**Finding a crystal with a specified Young's modulus among crystals that contain indium**

For 9 crystals that contain indium, the aim is to find one with a Young's modulus of 55 GPa (tolerance 10 GPa). The Young's modulus was obtained one candidate at a time, using PET-OMAD-S in UPET. The following table lists the previously calculated volume per atom of each candidate.

```
candidate	volume per atom (Å³)
Ga3InSb3As (P3m1)	28.5
AlIn2BSb4 (Cm)	28.4
YSc2In2N5 (Immm)	12.4
YAlIn2N4 (I4/mmm)	12.1
Sc3In2N5 (Immm)	11.7
Ga3In2P5 (Imm2)	22.1
GaIn3AsN3 (Amm2)	17.1
Hf3InN4 (Pm-3m)	11.8
InB3N4 (P-43m)	8.0
```

Earlier results for crystals that contain indium indicate that those with a larger volume per atom mostly have a lower Young's modulus, and the choice was guided by this. A first calculation for GaIn3AsN3 yields 108 GPa. Too high a value is obtained, so the search moves to a larger volume per atom. Ga3In2P5, at 22.1 Å³, gives 95 GPa. The value is too high. A candidate with a larger volume per atom, AlIn2BSb4 at 28.4 Å³, was calculated next and yields 61 GPa. The result lies within tolerance, so this is the crystal being searched for.